**How I found the thickness of a film with (0001) faces for a chosen surface energy in Nb3Te4 (P6_3/m)**

At what thickness of a film with (0001) faces does Nb3Te4 (P6_3/m) reach a surface energy of 0.77 J/m², within 0.02 J/m²? I worked it out with PBE calculations in GPAW. For this I'm restricted to runs at 3.7, 5.5, 7.3 and 9.1 Å.

I started at 5.5 Å and got 0.69 J/m². That is too low, and one run doesn't tell me which way to go, so I made a second run at 7.3 Å. It gives 0.78 J/m². This is close enough to 0.77 J/m², so no further runs were needed.